Search over 16 films that contain sulfur for an electron affinity of 5.12 eV, within 0.09 eV. Method: LDA. Program: Quantum ESPRESSO 7.5. One candidate per run.

From earlier calculations, the candidates have the following values of band gap.

```json
[
  {"candidate": "K2S(111)", "crystal structure": "antifluorite", "film": "16.6 Å", "band gap (eV)": 2.19},
  {"candidate": "ZnCd2SeS2(010)", "crystal structure": "Cm", "film": "6.0 Å", "band gap (eV)": 1.70},
  {"candidate": "Pb5SeS4(110)", "crystal structure": "I4/mmm", "film": "8.8 Å", "band gap (eV)": 0.70},
  {"candidate": "Zn5Se2S3(11-20)", "crystal structure": "R3m", "film": "5.7 Å", "band gap (eV)": 2.33},
  {"candidate": "CdHgSeS(11-20)", "crystal structure": "P3m1", "film": "6.3 Å", "band gap (eV)": 1.42},
  {"candidate": "PdPtSe2S2(010)", "crystal structure": "P2_1/c", "film": "5.6 Å", "band gap (eV)": 0.24},
  {"candidate": "Zn3SeS2(010)", "crystal structure": "Cc", "film": "11.4 Å", "band gap (eV)": 2.13},
  {"candidate": "La2S3(010)", "crystal structure": "Pnma", "film": "6.1 Å", "band gap (eV)": 1.71},
  {"candidate": "Cd5Te4S(11-20)", "crystal structure": "R3m", "film": "8.9 Å", "band gap (eV)": 1.32},
  {"candidate": "PbS(001)", "crystal structure": "rock salt", "film": "5.9 Å", "band gap (eV)": 1.48},
  {"candidate": "FeS2(001)", "crystal structure": "–", "film": "8 Å, S at the surface", "band gap (eV)": 0.41},
  {"candidate": "Ti3S2O4(001)", "crystal structure": "–", "film": "9 Å, S at the surface", "band gap (eV)": 0.47},
  {"candidate": "BeGaAgS3(100)", "crystal structure": "P-1", "film": "9.7 Å", "band gap (eV)": 0.59},
  {"candidate": "PdS2(010)", "crystal structure": "Pbca", "film": "5.6 Å", "band gap (eV)": 0.61},
  {"candidate": "Si4SO7(110)", "crystal structure": "–", "film": "12 Å, S at the surface", "band gap (eV)": 2.96},
  {"candidate": "Sc2SeS2(100)", "crystal structure": "I-4m2", "film": "7.6 Å", "band gap (eV)": 0.45}
]
```

For films that contain sulfur, earlier results indicate that the electron affinity is mostly smaller where the band gap is larger. The search uses this to decide which candidate to try.

The search starts with CdHgSeS(11-20). The result is 4.52 eV. Too low, so the search moves to a smaller band gap. Pb5SeS4(110) has 0.70 eV and gives 3.87 eV. The result for Pb5SeS4(110) moved away from the target, against the rule of thumb. So the band gap is not all that counts. The search goes on. With the result too low, PdPtSe2S2(010) is chosen for its smaller band gap of 0.24 eV. It returns 5.14 eV. That matches 5.12 eV. Search done after three runs.